Goal: find the pressure that brings the volume per atom of NbRu3O8 (Cmmm) to 10.853 Å³ within 0.010 Å³, using PBE calculations in GPAW. My runs are limited to 0, 2, 4 and 6 GPa.

Starting point: 0 GPa, with a result of 10.940 Å³.

Status: the value is too high. From physics, pressure lowers the volume per atom. I therefore ran 4 GPa next, which returned 10.767 Å³.

A straight line through the last two runs reaches the target at about 2.0 GPa. The nearest available setting is 2 GPa, which gives 10.851 Å³.

The result is within tolerance of the target, so no further runs are needed. Total: three runs.

Below is a summary of each run mentioned so far, kept in the order they were made.

```
pressure (GPa),volume per atom (Å³)
0,10.940
4,10.767
2,10.851
```